We search 9 crystals of space group R3m that contain carbon for a Young's modulus of 218.22 GPa, within 10.00 GPa. Each candidate is calculated in turn with MACE-MPA-0 in MACE. The table below gives the formation energy of every candidate. These values come from earlier calculations.

```
candidate   formation energy (eV/atom)
ZrHfAl4C5                      −0.4401
HfTaSiC                        −0.5977
Ta2Nb2SiC3                     −0.5284
Si6GeSnC6                       0.0939
MoSiC2                          0.1436
MgSnSeC                         0.2777
ZrHf4C4N                       −1.1946
MgSiSeC                         0.1138
MgGeSeC                         0.2653
```

Earlier work on crystals of space group R3m that contain carbon shows a trend. A higher formation energy mostly comes with a lower Young's modulus. The next candidate is chosen with this in mind.

1. For Ta2Nb2SiC3, the first candidate, the Young's modulus is 251.85 GPa.
2. This is too high. So a crystal with a higher formation energy is next: ZrHfAl4C5, with a formation energy of −0.4401 eV/atom. It gives 281.29 GPa.
3. ZrHfAl4C5 does not follow the rule of thumb. Its result is further from the target. Other factors besides the formation energy must matter. We go on. Since the result is too high, Si6GeSnC6 comes next. Its formation energy of 0.0939 eV/atom is higher. The calculation gives 209.30 GPa.

This crystal meets the target of 218.22 GPa. No more candidates need testing.